Target density of states near the Fermi level in crystals that contain zinc

Which of 11 crystals that contain zinc has a density of states near the Fermi level of 0.54 states/eV per atom, within 0.03 states/eV per atom? The density of states near the Fermi level is calculated with BLYP in SIESTA, one candidate at a time. Below are the candidates with their volume per atom, taken from earlier calculations.

```
candidate,volume per atom (Å³)
ZnNi3N (Pm-3m),11.1
La2ZnPd (P4/mmm),27.1
La2ZnAg (P4/mmm),28.6
ZnCd3N (Pm-3m),20.2
MgZn (Pmma),18.0
La2ZnAu (P4/mmm),28.0
Ca2ZnPt (Amm2),25.8
La2ZnPt (P4/mmm),26.9
Mg3ZnN (Pm-3m),16.1
La2ZnRh (P4/mmm),26.3
ZnCu (Pmma),13.5
```

Earlier results for crystals that contain zinc show that a larger volume per atom mostly goes with a higher density of states near the Fermi level. This guides the choice among these candidates.

The search begins with La2ZnRh. The result is 0.91 states/eV per atom. This is too high. The next candidate should have a smaller volume per atom. ZnCd3N, at 20.2 Å³, gives 0.54 states/eV per atom. Its result lies within the tolerance of the target value, 0.54 states/eV per atom. This crystal is the one sought.